This memo records a search for the pressure at which LiNbO3 (R-3c) reaches a density of 4.833 g/cm³, give or take 0.020 g/cm³. All runs use PET-MAD-S 1.6+D3(BJ) in UPET. The settings open to me are 0, 5, 10 and 20 GPa. Nothing in between can be run.

Starting point: 0 GPa, with a result of 4.680 g/cm³.

The value so far is too low. Since pressure raises the density, I moved to 10 GPa, which gave 4.949 g/cm³.

From the last two runs, a linear estimate points to about 5.7 GPa, so I chose 5 GPa as the nearest available setting. It gives 4.822 g/cm³.

This is close enough to the target of 4.833 g/cm³, and the search ends after three runs.

The complete run log, in order of execution, is as follows.

```
pressure (GPa)  density (g/cm³)
0                         4.680
10                        4.949
5                         4.822
```